We search 11 crystals that contain barium for one with a mean nearest-neighbour distance of 1.5423 Å to within 0.0500 Å, computing each candidate in turn with PBE in Quantum ESPRESSO.

The following table gives the known mean atomic mass of every candidate.

```
candidate       structure  mean atomic mass (u)
BaSr2Zr3O9           Cmmm                    49
BaHf2SnO6          P4/mmm                    71
Ba3Mg2CdB3O9F3         R3                    38
BaSi                 Cmcm                    83
BaCaAs             I4/mmm                    84
Ba2TiRuO6           Fm-3m                    52
BaZr2PbO6            Pmm2                    62
BaSr2P2O8            R-3m                    39
BaSrZr2O6           I-42m                    50
BaMgC2O6             R-3m                    28
Ba2Ir2N3F3           Fmm2                    76
```

Guided by earlier results for crystals that contain barium, in which the mean nearest-neighbour distance is mostly larger where the mean atomic mass is higher, the search proceeds accordingly.

The search begins with BaSrZr2O6. Its calculated mean nearest-neighbour distance is 2.2367 Å. Too high: the next candidate needs a lower mean atomic mass. BaMgC2O6, at 28 u, yields 1.5411 Å. This is the crystal sought, and the search ends after two runs.